Among 9 crystals that contain tin, one with an effective hole mass of 1.28 mₑ to within 0.10 mₑ is sought. Each candidate in turn is calculated with RPBE in SIESTA 5.4.2. Before these calculations, the structures were relaxed with PBEsol. For each candidate the band gap is already known from earlier work of this kind and appears in the table that follows.

| candidate | band gap (eV) |
|---|---|
| Si2Ge3Sn (I-4m2) | 0.359 |
| SnSiO4 (C222_1) | 3.143 |
| HfSnS4 (P2_1) | 0.839 |
| TiSnPb2O6 (P4mm) | 1.704 |
| HfSnPb2O6 (P4mm) | 2.426 |
| SnSiO4 (P2_1) | 2.539 |
| MgZnSiSnO6 (R3) | 3.049 |
| Ba2TiSnO6 (P4/mmm) | 1.876 |
| ZnSnO3 (R32) | 1.356 |

Earlier results for crystals that contain tin show that those with a larger band gap mostly have a larger effective hole mass. This relation guides the choice among the candidates.

Si2Ge3Sn is taken first, with a result of 0.09 mₑ. Too low a result calls for a larger band gap. The choice falls on ZnSnO3, whose band gap is 1.356 eV, and it gives 1.72 mₑ. A straight line through the last two results puts the target at a band gap of about 1.087 eV. Among the crystals left, HfSnS4 comes nearest, with 0.839 eV, and it gives 1.23 mₑ. It is thus the crystal that was looked for.